One candidate at a time, r2SCAN runs in VASP look for a crystal among 9 films with (110) faces with an electron affinity of 4.01 eV, within 0.06 eV. Before these calculations, the crystal structures had been relaxed with PBE.

The table lists the band gap of each candidate, as known from earlier calculations.

```
candidate     crystal structure                   film  band gap (eV)
Ga2SbP(110)                   –  9 Å, P at the surface            0.5
Ge2N2O(110)                   –  9 Å, N at the surface            2.1
ZnS(110)            zinc blende                  9.6 Å            2.8
PtSnSe4(110)               Imma                  5.4 Å            0.2
AgInTe2(110)              I-42d                  4.6 Å            1.8
GeSiC2(110)               I-42d       11.1 Å, H-capped            2.4
V2Mn2O7(110)               C2/m                 10.2 Å            1.1
BN(110)                       –  9 Å, B at the surface            2.9
AgCl(110)             rock salt                 11.9 Å            1.5
```

For films with (110) faces, earlier results suggest that the electron affinity is mostly smaller where the band gap is larger, so the choice follows the band gap.

1. First candidate: PtSnSe4(110), with an electron affinity of 5.27 eV.
2. This is too high. The next candidate should have a larger band gap. AgCl(110), at 1.5 eV, gives 4.41 eV.
3. The linear estimate from the last two results is a band gap of about 2.1 eV. The closest remaining candidate is Ge2N2O(110), at 2.1 eV: 5.04 eV.
4. Against the rule of thumb, Ge2N2O(110) lands further from the target. The band gap alone does not decide the result, and the search continues. To come down, the next choice is BN(110), whose band gap of 2.9 eV is larger. It gives 4.01 eV.

With this result the search has found its crystal, after four runs.